### Finding the biaxial strain in the (001) plane that gives In2Au (antifluorite) a chosen mean nearest-neighbour distance

Task: find the biaxial strain in the (001) plane that gives In2Au (antifluorite) a mean nearest-neighbour distance of 2.8653 Å, within 0.0020 Å. The answer comes from PBE+D3 calculations done in VASP. Only -0.8, 0, +0.8 and +1.6 % are possible as settings for the runs.

The first setting is -0.8 %, and it gives 2.8519 Å. So far the result is too low. It is known that stretching a crystal usually moves its atoms apart. This points to +0.8 % as the next setting, which gives 2.8610 Å.

A linear estimate from the last two runs points to about +1.56 %. The closest setting on offer is +1.6 %. It gives 2.8691 Å. Both +0.8 % and +1.6 % fall outside the tolerance, although the target of 2.8653 Å lies between their results. They are neighbours, so no setting remains between them. The nearest result is that of +1.6 %, 2.8691 Å. A straight line through the two results meets the target near +1.22 %.